The task is to find the biaxial strain in the (0001) plane that brings the volume per atom of Zr2Hf3Se7S3 (P3m1) to 24.089 Å³, within 0.060 Å³. Each run is a MACE-MPA-0+D3(BJ) calculation in MACE. Runs are available only at -1.5, -0.75, 0, +0.75 and +1.5 %.

At -1.5 %, the first run yields 22.923 Å³. So far the value is too low. We know that stretching a crystal usually gives it more volume. The search therefore moves to 0 %. The result is 23.516 Å³. The last two runs define a straight line. That line hits the target at roughly +1.45 %. The run at +1.5 %, the nearest setting, gives 24.126 Å³. The target was 24.089 Å³. This result lies within the tolerance, so we stop after three runs.